# Locating a prescribed ionisation energy among films that contain tin

Question: which of the 10 films that contain tin has an ionisation energy of 7.75 eV, within 0.20 eV? The ionisation energy is calculated with HSE06@PBE in GPAW 26.7.0, one candidate at a time. Structures: relaxed with PBEsol before these calculations.

Band gap of the candidates, from earlier calculations:

\begin{tabular}{lrrr}
\hline
candidate & crystal structure & film & band gap (eV) \\
\hline
SnSO(001) & P2\_13 & 5.7 Å & 1.45 \\
SnO2(110) & I4\_1/amd & 4.3 Å & 2.83 \\
SnSe2(110) & I-42d & 8.2 Å & 2.01 \\
Ge4Sn2Te3Se3(010) & Cm & 18.8 Å & 0.57 \\
HfSnO4(010) & P2\_1/m & 3.5 Å & 4.52 \\
Sn3N4(0001) & P6\_3/m & 6.9 Å & 0.80 \\
Cs2SnI4Br2(110) & Imm2 & 6.6 Å & 1.59 \\
ZnSnO3(001) & C2/m & 5.9 Å & 3.55 \\
SiGe2Sn(110) & I-42d & 6.2 Å, H-capped & 1.96 \\
SnPb3Te2Se2(100) & C2/m & 21.6 Å & 0.49 \\
\hline
\end{tabular}

In earlier results for films that contain tin, the ionisation energy is mostly higher where the band gap is larger. This is used to select among the candidates.

For Ge4Sn2Te3Se3(010), the first candidate, the ionisation energy is 4.56 eV. Too low. Next candidate, larger in band gap: SnO2(110) (2.83 eV), with 7.75 eV. This meets the target of 7.75 eV, so the search ends with this crystal.